At which biaxial strain in the (0001) plane does the volume per atom of Si3N4 (P6_3/m) come to 10.511 Å³, within 0.020 Å³? I tried to answer this with PBEsol calculations in Quantum ESPRESSO. The settings available to me were limited to -1, -0.5, 0, +0.5 and +1 %.

At +0.5 %, the result is 10.562 Å³.

So far the value was too high. It is well established that stretching a crystal usually gives it more volume, so the next setting to try was 0 %, and it gave 10.479 Å³. Neither 0 % nor +0.5 % comes close enough, even though these neighbouring settings bracket the target of 10.511 Å³. Of the two, 0 % gets nearer, with 10.479 Å³. Drawing a straight line between their results, I estimate the target would be reached at about +0.19 %.